At which pressure does the minimum direct gap of KLaZr2O6 (Pmm2) come to 3.35 eV, within 0.01 eV? This is determined below with PBEsol in VASP. The settings considered here are restricted to 0, 2, 4, 6 and 8 GPa.

An initial run is made at 0 GPa and results in 3.43 eV. Since the result at the outermost setting already exceeded the target, only settings on one side were left. The calculation was then repeated with 2 GPa, which gave 3.39 eV.

A straight line through the last two runs reaches the target at about 4.0 GPa. The nearest available setting, 4 GPa, gives 3.35 eV. With this value, the target of 3.35 eV is met within the tolerance, so the search was ended after three runs.

All runs described above are listed in the table below in the order in which they were performed.

```
pressure (GPa)  minimum direct gap (eV)
0                                  3.43
2                                  3.39
4                                  3.35
```